### A worked example: the transverse strain of Ge (diamond) as a function of the strain along [001] under uniaxial stress

Suppose we need the transverse strain of Ge (diamond) to be 0.57 %, to within 0.05 %. At which strain along [001] under uniaxial stress does that happen? Calculations with PBE in VASP can tell us. You cannot pick any value you like here. Runs are possible at -2, -1, +1 and +2 %, and at no other settings.

Starting at -1 %, the result is 0.28 %. So far the value is too low. Since a crystal that is stretched in one direction usually shrinks across it, the next setting should lie on the side this points to, so we try -2 %. It gives 0.56 %. Here the result matches the target of 0.57 % within the tolerance, and the search ends.